The question is which of 8 crystals of space group Cm has a band gap of 3.34 eV, within 0.10 eV. I calculated the band gap one candidate at a time with HSE06 in VASP. All geometries had been relaxed with PBEsol before I ran these calculations.

These are the candidates and their mean atomic mass, which I already had.

```
candidate	mean atomic mass (u)
NaLaZrHfO6	52.76
ZrTi2Pb3O9	63.50
Ge2TeS	76.23
ZnCd3Te4	114.13
HfTi3O8	37.51
AlIn3As2P2	72.90
HfTi2Pb3O9	69.32
AlGaIn2N4	47.80
```

In earlier results for crystals of space group Cm, the ones with a higher mean atomic mass mostly had a smaller band gap, which is what I used here. I started with HfTi3O8, which gives 4.43 eV. This is too high, so a crystal with a higher mean atomic mass is next: NaLaZrHfO6, with 52.76 u. It gives 5.53 eV. That result for NaLaZrHfO6 goes against the trend, so the mean atomic mass alone doesn't decide it. I continued from this point. Since the value is too high, the next choice is AlIn3As2P2, whose mean atomic mass is higher at 72.90 u. The result is 1.40 eV. Linearly, the last two results point to a mean atomic mass of about 63.44 u. The nearest remaining crystal is ZrTi2Pb3O9 with 63.50 u. It comes out at 3.39 eV. This is the one, and the search ends here.